**Searching crystals of space group P-62m that contain lead for one with the wanted elastic constant C13**

The question was which of these 8 crystals of space group P-62m that contain lead reaches an elastic constant C13 of 92.8 GPa, give or take 3.0 GPa. I worked through them one by one with PET-OMat-S in UPET 0.3.1. The table below lists the formation energy of each candidate, which I took from earlier calculations.

```
candidate,formation energy (eV/atom)
ThIrPb,-0.614
ThPtPb,-0.769
ThNiPb,-0.369
LiMg10Pb,-0.021
Mg10ZnPb,-0.006
Mg10InPb,-0.027
Li6CoPb2,-0.013
ThCoPb,-0.259
```

From what we already know about crystals of space group P-62m that contain lead, a lower elastic constant C13 usually comes with a higher formation energy. That guided the next pick.

I began with LiMg10Pb and found an elastic constant C13 of 19.4 GPa. That was too low. I tried ThIrPb next, with a formation energy of -0.614 eV/atom, which is lower, and found 92.9 GPa. That makes this the crystal I was after, matching 92.8 GPa closely enough.